The target for GaAgRe2 (P4/mmm) is a lattice parameter c of 6.5668 Å, within 0.0030 Å. The setting to find is the pressure, and PBEsol calculations in Quantum ESPRESSO are used for it. Only a fixed set of settings can be run here: 0, 2, 4 and 8 GPa.

At 0 GPa, the result is 6.6002 Å. We are too high at the moment. Since pressure usually shortens the lattice parameters, 2 GPa is the sensible next step. It comes out at 6.5845 Å. Drawing a straight line through the last two results gives roughly 4.3 GPa. The nearest setting we can use is 4 GPa, and it gives 6.5674 Å. Good enough. The search is finished.

Every calculation mentioned above appears below, in running order.

| pressure (GPa) | c (Å) |
|---|---|
| 0 | 6.6002 |
| 2 | 6.5845 |
| 4 | 6.5674 |